Which value of the pressure gives LaAlGe (I4_1md) the required density

In this exercise we ask at which pressure the density of LaAlGe (I4_1md) reaches 5.82 g/cm³, within 0.01 g/cm³. We answer it with PBEsol calculations in the unnamed code. For this exercise, a calculation can be done at 0, 0.5, 1 and 1.5 GPa, but not in between or beyond these values.

As a starting point we take 1 GPa, which gives 5.86 g/cm³.

With the result too high, we use a piece of physics: pressure raises the density. That puts the next setting at 0.5 GPa, and the calculation gives 5.82 g/cm³. This is within the tolerance, so the search ends here.